### Searching yttrium-doped crystals for a target change in volume per atom

The question here is which of 9 yttrium-doped crystals has a change in volume per atom of −3.158 %, within 0.200 %. We calculate the change in volume per atom one candidate at a time, with PET-OMat-S in UPET 0.3.1. For reference, the candidates and their distances to the site's neighbours from earlier calculations are:

```
candidate	crystal structure	defect	mean distance to neighbours (Å)
RbLaS2	R-3m	Y-doped, cell of 28 atoms	2.808
BaMn2As2	I4/mmm	Y-doped, cell of 25 atoms	3.599
ZrHfO4	Cmmm	Y-doped, cell of 24 atoms	2.241
La5Sb3	P6_3/mcm	Y-doped, cell of 32 atoms	3.337
La3Al11	Immm	Y-doped, cell of 28 atoms	3.341
Li6Hf2O7	C2/c	Y-doped, cell of 30 atoms	2.248
La2SO2	P-3m1	Y-doped, cell of 30 atoms	2.301
BaPt2S3	P4_12_12	Y-doped, cell of 24 atoms	3.434
ZrWC	P3m1	Y-doped, cell of 27 atoms	2.359
```

Among yttrium-doped crystals, a larger distance to the site's neighbours has mostly gone with a smaller change in volume per atom in earlier results, and the search uses this to choose candidates.

First up is Y-doped ZrHfO4. The calculation gives a change in volume per atom of 2.484 %.

Too high, so we pick a candidate with a larger distance to the site's neighbours. Y-doped BaMn2As2 has 3.599 Å and gives −3.050 %.

The result lies within the tolerance, which makes this crystal the answer.